Calculations with PBEsol in VASP serve to locate the biaxial strain in the (010) plane at which TaAlO4 (Pbcn) reaches a minimum direct gap of 3.352 eV, within 0.005 eV. The available settings were limited to -1.6, -0.8, 0, +0.8 and +1.6 %.

The first run, at +1.6 %, gives 3.399 eV. A value above the target came from the very first run, which used an extreme setting. Only the settings on the opposite side are left, and +0.8 % is tried next, giving 3.376 eV. The last two runs, joined by a straight line, point to about -0.03 %. The run is made at 0 %, the nearest available setting, with a result of 3.351 eV. With this value inside the tolerance, the search stops after three runs.